Screening crystals of space group P4/mmm for a target bulk modulus

This search looks for a crystal with a bulk modulus of 296.4 GPa, within 9.0 GPa, among 10 crystals of space group P4/mmm. Each candidate in turn gets a PBE calculation in VASP.

Earlier calculations provide the following values of the mean nearest-neighbour distance for the candidates.

| candidate | mean nearest-neighbour distance (Å) |
|---|---|
| AuPd | 2.86 |
| Cs2IBr | 3.90 |
| TiAl5CoMo | 2.65 |
| TaNi2Ru | 2.63 |
| Hg2TeSe | 2.98 |
| PdIr | 2.75 |
| GaInTe2 | 3.06 |
| Ba2Sn3PbO9 | 2.25 |
| TiTaCN | 2.19 |
| LiInSe | 2.69 |

The search draws on earlier results for crystals of space group P4/mmm, which show that a larger mean nearest-neighbour distance mostly comes with a lower bulk modulus.

1. First, we calculate TiAl5CoMo and obtain 135.1 GPa.
2. This is too low, so the next candidate has a smaller mean nearest-neighbour distance: TiTaCN, at 2.19 Å. It gives 299.5 GPa.

The search therefore ends with this crystal as the one sought.